# Search over pressure for a given lattice parameter a of InN (wurtzite)

For InN (wurtzite), the lattice parameter a depends on the pressure. Runs with PBEsol in Quantum ESPRESSO find the pressure that gives 3.5187 Å, within 0.0020 Å. Calculations can be done at 0, 1.5, 3 and 4.5 GPa and at no other setting.

First run at 0 GPa. Result: 3.5311 Å. The value is too high. We know that pressure usually shortens the lattice parameters. So we move to 3 GPa. The result is 3.5072 Å.

Drawing a straight line through the last two results points to about 1.6 GPa. The next run is at 1.5 GPa, the nearest possible. It gives 3.5189 Å. This is close enough. The search stops.